Our question concerns ZnSe (wurtzite): what share of Zn replaced by Mg brings its mean nearest-neighbour distance to 2.450 Å, give or take 0.006 Å? To find out, we run PBEsol calculations in ABINIT. Only 0, 25, 50, 75 and 100 % are available as settings for the runs, and any answer must be chosen from among them.

We begin with a run at 100 %, which gives 2.570 Å. Since the first run already sat at an end of the range and came out too high, the search can only move the other way. 75 % gives 2.505 Å.

The linear estimate based on the last two runs is about 54 %. Since 50 % is the nearest setting we have, we run there and find 2.474 Å. A linear estimate from the last two runs puts the target at roughly 31 %. The nearest setting available is 25 %, which gives 2.453 Å. Since the value now falls within the tolerance, no further runs are needed, and the search finishes after four runs.

Taken together, the calculations above make up the following list of runs, given in chronological order.

```
share replaced (%)  mean nearest-neighbour distance (Å)
100                                               2.570
75                                                2.505
50                                                2.474
25                                                2.453
```